The question is at which biaxial strain in the (001) plane the band gap of Mg4ZnO5 (I4/m) comes to 3.527 eV to within 0.020 eV. It is answered by calculations with PBEsol in Quantum ESPRESSO. Calculations can be carried out at the following settings only: -2, -1, 0, +1 and +2 %.

At 0 % the first result is 3.284 eV. With the result below the target and only one point available, a probe at -2 % follows and yields 3.536 eV.

With this result inside the tolerance, the search is concluded. Interpolation between runs: exactly 3.527 eV at about -1.93 %.